### The change in volume per atom of point defects in crystals that contain selenium and the search for a match

Which of 12 point defects in crystals that contain selenium comes to a change in volume per atom of 1.7 %, within 0.1 %, is found by calculating the candidates one after another with PET-OMat-S in UPET 0.3.1. For each of the candidates, the distance to the site's neighbours is known from previous calculations:

| candidate | crystal structure | defect | mean distance to neighbours (Å) |
|---|---|---|---|
| YHSe | P-6m2 | Ca-doped, +0.5% biaxial strain in the (0001) plane, cell of 24 atoms | 2.32 |
| Mg2Zn2Te3Se | Pm | Sb-doped, +2% biaxial strain in the (001) plane, cell of 32 atoms | 2.70 |
| ZnAlGaSe4 | I-4 | In-doped, cell of 35 atoms | 2.62 |
| Mg3ZnSe4 | Cmmm | Sb-doped, cell of 32 atoms | 2.84 |
| MgPbSeS | R3m | Au-doped, cell of 28 atoms | 2.77 |
| Zn2TeSe | R3m | Cl-doped, cell of 28 atoms | 2.81 |
| Pb4Se3S | Pm-3m | In-doped, cell of 32 atoms | 3.00 |
| Al2CdSe4 | I-4 | Bi-doped, cell of 35 atoms | 2.87 |
| ZnHgSeS | P3m1 | N-doped, cell of 36 atoms | 2.06 |
| SrLi4Se2I2 | P4/mmm | Te-doped, cell of 36 atoms | 3.27 |
| CuPSe | Pnma | Ni-doped, cell of 24 atoms | 2.28 |
| Cd2SeS | P-4m2 | P-doped, cell of 32 atoms | 2.50 |

For point defects in crystals that contain selenium, earlier results suggest a useful rule: where the distance to the site's neighbours is larger, the change in volume per atom is mostly larger too. This helps decide which candidate to try.

For In-doped ZnAlGaSe4, tried first, the change in volume per atom is 1.1 %. The result is below the target. Turning to a crystal with a larger distance to the site's neighbours, we pick Au-doped MgPbSeS (2.77 Å) and get 1.0 %. The result for Au-doped MgPbSeS moved away from the target, against the rule of thumb, so the distance to the site's neighbours is not all that counts. The search goes on. To bring the value up toward the target, we take Bi-doped Al2CdSe4, with a larger distance to the site's neighbours of 2.87 Å. Its result is 1.7 %. Bi-doped Al2CdSe4 meets the target with 1.7 %, after three runs.